This search looks for the biaxial strain in the (111) plane that gives Mg3CdS4 (P-43m) a volume per atom of 22.93 Å³. The tolerance is 0.06 Å³. Each run uses SevenNet-l3i5 in SevenNet. The search is limited to -4.5, -3, -1.5 and 0 %. Runs cannot be made at any other setting.

At 0 %, the first calculation gives 23.80 Å³. So far the result is too high. Since stretching a crystal usually gives it more volume, the search moves to −1.5 %. That run gives 23.39 Å³. The last two runs define a straight line. It meets the target near −3.2 %. The run is made at −3 %, the nearest setting, and gives 22.96 Å³. The target is met. The search ends here, after three runs.

All runs are collected below. The order is the order of calculation.

| strain (%) | volume per atom (Å³) |
|---|---|
| 0 | 23.80 |
| −1.5 | 23.39 |
| −3 | 22.96 |